On the biaxial strain in the (010) plane needed for a given strain normal to the plane in BaCaTi2O6 (Amm2)

The question here is the biaxial strain in the (010) plane at which BaCaTi2O6 (Amm2) attains a strain normal to the plane of -0.7 %, within 0.2 %, and it is answered by calculations with MACE-MPA-0 in MACE. Runs could be performed at -3, -1.5, +1.5 and +3 % and at no other settings.

To begin with, a run at -3 % gives 1.9 %. Here the value was too high, and a crystal that is stretched in a plane usually gets thinner across it. The next setting chosen on that basis was -1.5 %, giving 0.9 %.

By a linear estimate from the last two runs, the target lies at about +0.9 %. At +1.5 %, the nearest setting available, the value is -0.8 %. Since this is within the tolerance of the target value, the search was complete after three runs.

Listed below, in order of execution, are all the runs discussed so far.

```
strain (%)  normal strain (%)
-3                        1.9
-1.5                      0.9
1.5                      -0.8
```